Calculations with PET-OMat-S in UPET 0.3.1 were used to determine the biaxial strain in the (110) plane for which WMoO6 (P4cc) reaches an in-plane stress of 5.12 GPa, within 0.60 GPa. Calculations are available only at -2, -1, +1 and +2 %, so the answer is limited to these settings.

The first run, at +1 %, gives 2.11 GPa. It is known that more stretching needs more tensile stress. As the value so far is too low, the search turned to +2 %, where the result was 5.10 GPa. That is close enough to the target, 5.12 GPa, and the search stops here after two runs.